### WMoO6 (Imma): finding the pressure that gives a wanted density

The question is which pressure gives WMoO6 (Imma) a density of 5.52 g/cm³, within 0.01 g/cm³. It was answered by calculations with rev-vdW-DF2 in CP2K. Calculations are available only at the following settings: 0, 1.5, 3 and 4.5 GPa.

A first calculation at 4.5 GPa yields 5.71 g/cm³. The value so far is too high. Since pressure raises the density, the next setting to try is 3 GPa, which gives 5.65 g/cm³. A straight-line estimate through the last two runs lands at about −0.3 GPa. Since 0 GPa is the nearest available setting, that was run next, giving 5.53 g/cm³. That meets the target within the tolerance, which ends the search after three runs.

The table below lists every run described above, in the order in which they were made.

```
pressure (GPa)  density (g/cm³)
4.5                        5.71
3                          5.65
0                          5.53
```